**Screening crystals that contain lithium by mean nearest-neighbour distance**

The search is among 14 crystals that contain lithium. The target is a mean nearest-neighbour distance of 3.067 Å, within 0.040 Å. Calculations are made singly, with r2SCAN in the unnamed code. For each candidate, the mean atomic mass is known in advance. The values are as follows.

| candidate | structure | mean atomic mass (u) |
|---|---|---|
| Li6WGeS8 | P-42m | 34.66 |
| Ba2LiReO6 | Fm-3m | 56.38 |
| Li8SnO6 | P6_3cm | 18.01 |
| NaLiO2 | P6_3/mmc | 15.48 |
| KLiNb2O6 | R3m | 32.78 |
| Li3CrS4 | P-43m | 25.13 |
| LiIn2AgS4 | I-4 | 59.09 |
| LiGeBO4 | I-4 | 22.05 |
| Li2TiMoO6 | P4/mmm | 25.37 |
| LiIn2BiSe2 | I-4m2 | 100.58 |
| LiBiO3 | R-3c | 52.78 |
| LiCd3 | Cu3Au type | 86.04 |
| SrLi2Ta2Te7 | I4/mmm | 113.05 |
| NaLiSe2 | P6_3/mmc | 46.97 |

It has been found for crystals that contain lithium that, where the mean atomic mass is higher, the mean nearest-neighbour distance is mostly larger as well. This guides the search. The first candidate is Li6WGeS8. Its mean nearest-neighbour distance comes out as 2.298 Å. Too low a value is found. Next comes LiCd3, whose mean atomic mass is higher, at 86.04 u. The result is 3.047 Å. This crystal is accordingly the one looked for, and no further crystals are examined.